### Finding the biaxial strain in the (11-20) plane that gives SiGe6Sn5 (P3m1) a chosen volume per atom

Goal of this search: a volume per atom of 29.68 Å³ for SiGe6Sn5 (P3m1), with a tolerance of 0.08 Å³. The setting varied is biaxial strain in the (11-20) plane. Calculations use PET-OMat-S in UPET. The choice of settings is fixed. Calculations can be done at 0, +1, +2 and +3 %, and at no other values.

The search begins at +2 %, with a result of 29.50 Å³. Our value is too low. Because stretching a crystal usually gives it more volume, the search moves toward +3 %. That run gives 29.92 Å³. No setting meets the tolerance. The target of 29.68 Å³ lies between the results for +2 % and +3 %, which are neighbours. Neither is close enough. The closest is +2 %, with 29.50 Å³. A straight line between the two results reaches the target at about +2.4 %.